The strain along [0001] under uniaxial stress at which Si3Ge3N8 (R3) has a volume per atom of 10.816 Å³ (tolerance 0.007 Å³) is determined from a series of MACE-MPA-0 calculations with MACE. Calculations are available only at -0.75, 0, +0.75 and +1.5 %.

Starting at 0 %, the value obtained is 10.726 Å³.

The result is too low. The next setting, +0.75 %, was taken on the side indicated by the fact that stretching a crystal usually gives it more volume. It gave 10.773 Å³.

A straight line through the last two results puts the target near +1.44 %. At +1.5 %, the nearest setting available, the value is 10.820 Å³.

This satisfies the tolerance for the target value 10.816 Å³, and the search ends after three runs.